# Finding the strain along [0001] under uniaxial stress that gives CdAs2O6 (P-31m) a wanted maximum zone-centre phonon frequency without LO shift

At which strain along [0001] under uniaxial stress does the maximum zone-centre phonon frequency without LO shift of CdAs2O6 (P-31m) reach 717 cm⁻¹, within 1 cm⁻¹? This is answered with PBEsol calculations in VASP. Only the following settings can be run: 0, +0.75, +1.5 and +2.25 %.

Starting at 0 %, the value comes out as 723 cm⁻¹.

Next run: +1.5 %, which gives 717 cm⁻¹. It was chosen because the first run used a setting at one end of the range and gave too high a value, so all remaining candidates lie on one side.

Since this lies within the tolerance, the setting is accepted and the search ends.